Searching crystals that contain hafnium for a target effective electron mass

The aim is an effective electron mass of 0.510 mₑ, within 0.040 mₑ, among 10 crystals that contain hafnium. Each candidate gets its own GLLB-SC calculation in GPAW 26.7.0. Structures were relaxed beforehand with PBEsol. The table below collects the band gap of each candidate, known from previous calculations.

\begin{tabular}{lr}
\hline
candidate & band gap (eV) \\
\hline
ZrHfS4 (P-4m2) & 1.762 \\
ZrHfSe4 (P-4m2) & 0.901 \\
ZrHfN2F2 (P-4m2) & 6.152 \\
Sr2HfSnO6 (P4/mmm) & 5.206 \\
ZrHfO4 (P-4m2) & 7.403 \\
Cs2HfS3 (P2\_1/m) & 3.059 \\
HfSn3O8 (I-42m) & 3.786 \\
ZrHf3O8 (P-42m) & 7.613 \\
HfPdSn (half-Heusler) & 0.391 \\
Hf2SiN4 (Cc) & 4.116 \\
\hline
\end{tabular}

Previous data on crystals that contain hafnium link a larger band gap to a larger effective electron mass in most cases, and that steers which candidate comes next. A first calculation on HfPdSn returns 0.433 mₑ. With the value too low, ZrHfSe4 comes next for its larger band gap of 0.901 eV, and it gives 0.469 mₑ. A linear estimate from the last two results places the target near a band gap of 1.482 eV. The closest remaining candidate is ZrHfS4 (1.762 eV), which gives 0.510 mₑ. Found it. This crystal meets the tolerance after three runs.